Searching crystals of three elements for a target minimum direct gap

We search 10 crystals of three elements for a minimum direct gap of 6.5 eV, within 0.1 eV, calculating one candidate at a time with LDA in Quantum ESPRESSO.

We already know the mean atomic mass of every candidate, so we list it here:

```
candidate	mean atomic mass (u)
BiSeI (Pnma)	138.3
MgHgS2 (R3m)	72.3
Al2InSb3 (I-4m2)	89.0
Si2CO6 (C2)	18.2
Al2GaN3 (Cmc2_1)	27.6
Zr3TiSe8 (Pmm2)	79.4
Al3InAs4 (R3m)	61.9
BSbO4 (I4_1/amd)	32.8
CsLiO (P6_3/mmc)	51.9
CaZn2P2 (P-3m1)	46.6
```

Among crystals of three elements, a higher mean atomic mass mostly goes with a smaller minimum direct gap, judging by earlier results. That guides our choice here.

We start with BSbO4, and its minimum direct gap comes out at 1.8 eV. Too low. We move to a lower mean atomic mass and take Si2CO6, whose mean atomic mass is 18.2 u. It gives 6.5 eV. That matches what we want, so this crystal is our answer.